For 10 crystals that contain gallium I look for a maximum zone-centre phonon frequency without LO shift of 281 cm⁻¹, allowing 20 cm⁻¹. The maximum zone-centre phonon frequency without LO shift is calculated in SevenNet with SevenNet-l3i5, one candidate after another.

For each candidate, the table gives its bulk modulus from earlier calculations.

| candidate | structure | bulk modulus (GPa) |
|---|---|---|
| LuGaIn2O6 | R3 | 164 |
| Al2GaInO6 | R3 | 196 |
| Ga2Pd3Sn2 | Cm | 85 |
| Ga2CO | R3m | 131 |
| AlGaIn3As5 | Cm | 54 |
| NbGaPb2O6 | P4/mmm | 154 |
| AlGa3In2N6 | P3m1 | 153 |
| Al4GaSb3P2 | R3m | 55 |
| AlGaIn2Sb4 | P-4m2 | 36 |
| Al2GaInSe6 | R3 | 56 |

For crystals that contain gallium, earlier results show that a higher maximum zone-centre phonon frequency without LO shift mostly comes with a higher bulk modulus. This guides my choice among the candidates.

I start with Ga2CO and obtain 648 cm⁻¹. That is too high, so I turn to a crystal with a lower bulk modulus: AlGaIn2Sb4, whose bulk modulus is 36 GPa. It gives 270 cm⁻¹. This crystal meets the target of 281 cm⁻¹, so the search ends here.